The aim is to find which of 13 crystals that contain arsenic has a volume per atom of 25.02 Å³, to within 0.40 Å³. The volume per atom is calculated with PET-MAD-S 1.6 in UPET, one candidate at a time.

The search is guided by the mean atomic mass, known for all candidates and given below.

| candidate | mean atomic mass (u) |
|---|---|
| Sb2As2Te5Se (Pm) | 111.03 |
| Ba2AuPtAs2 (P-6m2) | 136.09 |
| Sr2LaTaAs4 (C2/m) | 99.35 |
| Al6AsP5 (Pmm2) | 32.64 |
| Al5In3As8 (P3m1) | 67.42 |
| CdHgAsCl (R3m) | 105.84 |
| LiCdAs (half-Heusler) | 64.76 |
| InAs (rock salt) | 94.87 |
| AlGa4AsN6 (P3m1) | 38.74 |
| Al4In4Sb3AsP4 (R3m) | 70.71 |
| In5As4P (Imm2) | 90.48 |
| In4SbAs3 (Amm2) | 100.73 |
| Hg2AsCl (R3m) | 127.89 |

The choice is guided by earlier results for crystals that contain arsenic: within that group, those with a higher mean atomic mass mostly show a larger volume per atom. The first calculation, for LiCdAs, yields 20.52 Å³. Since the result falls short of the target, In5As4P is chosen next for its higher mean atomic mass of 90.48 u. Its value is 27.85 Å³. A linear estimate based on the last two results puts the required mean atomic mass at about 80.55 u. The nearest candidate left is Al4In4Sb3AsP4, with 70.71 u, and the calculation gives 26.64 Å³. Too high, so the search moves to a lower mean atomic mass. Al5In3As8, at 67.42 u, yields 24.92 Å³. That is within the tolerance: Al5In3As8 gives 24.92 Å³, and four runs were needed in all.